### Screening crystals of space group P-4m2 that contain selenium for a specified basal-plane lattice thermal conductivity at 300 K

The search covers 8 crystals of space group P-4m2 that contain selenium, of which one with a basal-plane lattice thermal conductivity at 300 K of 13 W/(m K), to within 2 W/(m K), is required. Each candidate is calculated individually with PBEsol in GPAW.

Each candidate is listed below with its mean atomic mass, which does not need to be calculated.

| candidate | mean atomic mass (u) |
|---|---|
| Be4Te3Se | 62.2 |
| Be2SeS | 32.3 |
| Zn2SeS | 60.4 |
| Cd2SeS | 84.0 |
| MgCdSe2 | 73.7 |
| Zn2TeSe | 84.3 |
| ZnBeSe2 | 58.1 |
| Be2TeSe | 56.1 |

Among crystals of space group P-4m2 that contain selenium, a higher mean atomic mass has in earlier results mostly gone together with a lower basal-plane lattice thermal conductivity at 300 K. The search draws on this tendency.

The search begins with ZnBeSe2, whose basal-plane lattice thermal conductivity at 300 K is calculated to be 26 W/(m K).

Being too high, this value points to a crystal with a higher mean atomic mass. Be4Te3Se, with 62.2 u, is calculated next and gives 50 W/(m K).

For Be4Te3Se, the value departs from the target rather than approaching it. This shows that the mean atomic mass is not all that matters, and further candidates are considered. Being too high, this value points to a crystal with a higher mean atomic mass. Zn2TeSe, with 84.3 u, is calculated next and gives 13 W/(m K).

This crystal is therefore the one sought, and the search ends.